## Setting the lattice parameter c of SiGe2SnO8 (Imm2) through the pressure

For SiGe2SnO8 (Imm2), a lattice parameter c of 5.775 Å is wanted, within 0.003 Å. The pressure that gives it is found from LDA calculations in GPAW 26.7.0. Calculations can be carried out at 0, 4, 8 and 12 GPa, and at no other settings.

The first run is made at 0 GPa. It gives 5.814 Å. The present value is too high. The side to search is set by a known relation: pressure usually shortens the lattice parameters. Accordingly 8 GPa is used. It yields 5.781 Å. The last step went the right way, but not far enough. So 12 GPa is tried, further on. It gives 5.765 Å. Between 8 GPa and 12 GPa, no further settings are available. The target of 5.775 Å falls between their results, but neither is within the tolerance. The closer value, 5.781 Å, is given by 8 GPa. By a straight line between the two results, the target would be reached at about 9.5 GPa.